The question addressed here is which of 12 crystals of space group Cmcm reaches a density of 4.0 g/cm³, with a tolerance of 0.2 g/cm³. It is answered by calculating the density with PET-MAD-S 1.6 in UPET, candidate by candidate.

The mean atomic mass of each candidate is already known and is listed below.

| candidate | mean atomic mass (u) |
|---|---|
| Sn3Se2S | 91 |
| GaIn2N3 | 57 |
| AlH3 | 8 |
| SrSi6 | 37 |
| MnBiO4 | 55 |
| Na2LiTe3 | 73 |
| ZnCu2 | 64 |
| Hf3Co2Si3 | 92 |
| Ca2AuN | 73 |
| NaGaF4 | 28 |
| Ca2InN | 52 |
| Na9Sn4 | 52 |

Among crystals of space group Cmcm, earlier results indicate that a higher mean atomic mass mostly goes with a higher density. The choice of candidates follows this trend.

Calculated first, Hf3Co2Si3 gives a density of 10.3 g/cm³. That is too high, so the next candidate has a lower mean atomic mass: SrSi6, at 37 u. It gives 3.2 g/cm³. This lies below the target. With its higher mean atomic mass of 52 u, Ca2InN is calculated next and gives 3.9 g/cm³. The deviation from the target is within the tolerance, which identifies this crystal as the one sought.